Calculations with PET-MAD-S 1.6 in UPET 0.3.1 are used to establish the biaxial strain in the (0001) plane that gives GaInO3 (R-3) a density of 7.045 g/cm³, to within 0.020 g/cm³. No settings other than -2.4, -1.2, 0, +1.2 and +2.4 % are available for runs.

The first run, at 0 %, gives 6.940 g/cm³.

The current value being too low, the next setting is taken on the side indicated by the fact that stretching a crystal usually lowers its density. At -2.4 %, 7.141 g/cm³ is found.

A linear estimate from the last two results places the target near -1.3 %. The closest setting available is -1.2 %, which yields 7.039 g/cm³.

The tolerance is met, and no further runs are needed. In all, three runs were made.